I look for the biaxial strain in the plane normal to [111] that gives W (bcc) a volume per atom of 15.69 Å³, within 0.02 Å³. Method: r2SCAN, run in the unnamed plane-wave code. I can only run the calculation at -2.5, -2.08, -1.67, -1.25, -0.42 and 0 %.

First run, at −2.08 %: 15.55 Å³. The value so far is too low. Since stretching a crystal usually gives it more volume, I moved to −0.42 %, which gave 15.83 Å³. A straight line through the last two runs reaches the target at about −1.25 %. The nearest setting available is −1.25 %, which gives 15.69 Å³. This is close enough to 15.69 Å³. The search ends after three runs.